For PdPtSe4 (P2_1/c), we search for the biaxial strain in the (001) plane that gives an in-plane stress of 0.58 GPa within 0.10 GPa. The runs use rev-vdW-DF2 in VASP 6.6.1. Calculations are available only at -1, -0.5, +0.5 and +1 %.

The search begins at -1 %, with a result of -1.20 GPa. So far the value is too low. The next setting is +0.5 %, chosen because more stretching needs more tensile stress. It gives 0.58 GPa. This is within the tolerance of the target, so the search stops.